Using PBEsol in VASP 6.6.1, we will calculate the mean nearest-neighbour distance of 15 crystals of space group P3_121 one by one until we find one at 2.1301 Å, allowing a deviation of 0.0300 Å.

The following table shows the mean atomic mass of each candidate, known in advance.

| candidate | mean atomic mass (u) |
|---|---|
| BaZnO2 | 58.7 |
| AlNO4 | 17.5 |
| In2O3 | 55.5 |
| SiSe2 | 62.0 |
| ZrO2 | 41.1 |
| AlSbO4 | 35.5 |
| TiO2 | 26.6 |
| SnO2 | 50.2 |
| AlPO4 | 20.3 |
| InPO4 | 35.0 |
| ZnF2 | 34.5 |
| InSbO4 | 50.1 |
| B2Se3 | 51.7 |
| BPO4 | 17.6 |
| S | 32.1 |

Since earlier results for crystals of space group P3_121 show that a higher mean atomic mass mostly comes with a larger mean nearest-neighbour distance, the mean atomic mass gives us a hint about where to look.

1. First on the list is ZrO2, which gives a mean nearest-neighbour distance of 1.9564 Å.
2. That falls short, so the next candidate is B2Se3, with a higher mean atomic mass of 51.7 u. Its result is 1.9460 Å.
3. Contrary to expectation, B2Se3 moved the result away from the target. The mean atomic mass alone does not decide the outcome, and the search goes on. Because the result is too low, we choose SiSe2, whose mean atomic mass of 62.0 u is higher. Its result is 2.3034 Å.
4. From the last two results, a linear estimate points to a mean atomic mass of roughly 57.0 u. We try In2O3, whose mean atomic mass of 55.5 u is nearest, and obtain 2.1384 Å.

Here we have found the crystal we wanted, after four runs.